**Which of the crystals that contain nitrogen has the wanted Young's modulus**

Out of 9 crystals that contain nitrogen, I wanted one whose Young's modulus came to 226 GPa within 9 GPa. I ran PBEsol calculations in VASP, one candidate after another.

Earlier calculations had given the formation energy for every candidate, listed below.

| candidate | structure | formation energy (eV/atom) |
|---|---|---|
| RbN3 | R-3m | -0.2377 |
| ZrHf3N4 | Cmmm | -1.9818 |
| Y2Sc5InN8 | P4/mmm | -1.6877 |
| Al2InN3 | Immm | -0.7209 |
| AlGaB2N4 | Amm2 | -0.8927 |
| AlGa2BP2N2 | Pm | -0.4134 |
| Si3Ge2SnN8 | C2 | -0.5570 |
| ScAl5N6 | P3m1 | -1.4837 |
| Al4CSN2 | I-42m | -0.9100 |

Among crystals that contain nitrogen, earlier results showed formation energy and Young's modulus mostly moving in opposite directions: a higher formation energy usually meant a lower Young's modulus. This guided the choice.

1. The search began with RbN3, for which I got 11 GPa.
2. The result fell short, so the next pick was ScAl5N6, which has a lower formation energy (-1.4837 eV/atom). That gave 227 GPa.

Since that was close enough to 226 GPa, this crystal was the one sought.